## Adjusting the pressure to obtain the required mean nearest-neighbour distance in AlGa2N3 (P3m1)

For AlGa2N3 (P3m1), the pressure is sought at which the mean nearest-neighbour distance equals 1.897 Å within 0.002 Å. The search uses PBEsol as implemented in VASP 6.6.1. The set of permitted settings is limited to 0, 4, 8, 12 and 16 GPa, and any run must use one of these.

Starting at 0 GPa yields 1.920 Å. The value so far is too high. Since pressure usually brings the atoms closer together, the next setting lies on the side this indicates, and 4 GPa gives 1.908 Å. A straight line through the last two runs reaches the target at about 7.7 GPa. The nearest available setting is 8 GPa, which gives 1.896 Å. With 1.896 Å at 8 GPa, the target of 1.897 Å is met. The search is complete after three runs.